# Finding the pressure that gives LaB2ClO4 (P-1) a target mean nearest-neighbour distance

The task is to find the pressure at which LaB2ClO4 (P-1) has a mean nearest-neighbour distance of 1.6268 Å, to within 0.0020 Å. The calculations use PBEsol in VASP. Our choice is restricted to 0, 4, 8 and 12 GPa, because these are the only settings at which a run can be done.

The starting run at 0 GPa comes out at 1.6629 Å.

At this point the value is too high. Recall that pressure usually brings the atoms closer together. Following this, we move to 4 GPa, which gives 1.6492 Å.

Drawing a straight line through the last two points, we expect the target at about 10.5 GPa. At 12 GPa, the nearest setting we can use, the result is 1.6262 Å.

This matches the target of 1.6268 Å within the tolerance, so the search stops after three runs.